At what biaxial strain in the (0001) plane does the volume per atom of AlBiO3 (R3m) reach 11.62 Å³, within 0.06 Å³? Calculations with PBEsol in GPAW answer the question. Runs were possible at a fixed set of values, namely -1.5, 0, +1.5 and +3 %.

The first run, at 0 %, gives 11.20 Å³. The value stands too low at this point. Because stretching a crystal usually gives it more volume, the right move is clear. The search goes to +3 %. There it finds 11.79 Å³.

By a linear estimate, the target lies near +2.1 %. The next run uses the closest setting, +1.5 %. It returns 11.49 Å³. The search ends without a match. Settings +1.5 % and +3 % are neighbours, and the target of 11.62 Å³ lies between their results. Neither result is within the tolerance, though. The closer of the two is +1.5 %, at 11.49 Å³. A straight line between them would reach the target at about +2.1 %.